### Crystals that contain cadmium: screening by shear modulus

This entry looks for a shear modulus of 34.76 GPa, to within 1.00 GPa, among 12 crystals that contain cadmium, calculating one candidate at a time with PBEsol in VASP. The table below collects the mean nearest-neighbour distance of each candidate, known from previous calculations.

| candidate | structure | mean nearest-neighbour distance (Å) |
|---|---|---|
| Cs2CdPbI6 | Fm-3m | 3.228 |
| Cs2CdPbH6 | Fm-3m | 2.288 |
| Cd5HgTe6 | P3m1 | 2.813 |
| CdPb2S3 | P-3m1 | 2.835 |
| Cd4SeS3 | Amm2 | 2.539 |
| Mg2Zn2CdO5 | Imm2 | 1.997 |
| KLiCdTe2 | I-4m2 | 3.021 |
| Li2CdSiS4 | I-42m | 2.251 |
| CaCd2P2 | P-3m1 | 2.672 |
| MgCd | R-3m | 3.015 |
| Zn2CdTeS2 | P3m1 | 2.430 |
| CdHgTeSe | Pmm2 | 2.702 |

Among crystals that contain cadmium, a larger mean nearest-neighbour distance has mostly gone with a lower shear modulus in earlier results, so the choice is made with that in mind.

A first calculation on Cd5HgTe6 returns 13.72 GPa.

Since this falls short, a candidate with a smaller mean nearest-neighbour distance is chosen: Mg2Zn2CdO5 (1.997 Å), which returns 34.47 GPa.

Close enough to 34.76 GPa. This crystal is the one, found after two runs.